Which share of Ge replaced by C puts the lattice parameter b of Si5Ge6Sn (Pm) at 3.30 Å, within 0.03 Å? Calculations with PBE in GPAW 26.7.0 settle it. Runs are only available at 0, 16.7, 66.7, 83.3 and 100 %.

Starting at 83.3 %: 3.25 Å. That is too low, and one run doesn't tell which way to go, so I tried 16.7 %: 3.88 Å. With the target between the runs at 16.7 % and 83.3 %, the next run is at 66.7 %, giving 3.32 Å. Close enough to 3.30 Å, so that ends the search after three runs. Between the runs, exactly 3.30 Å corresponds to about 71.4 % by interpolation.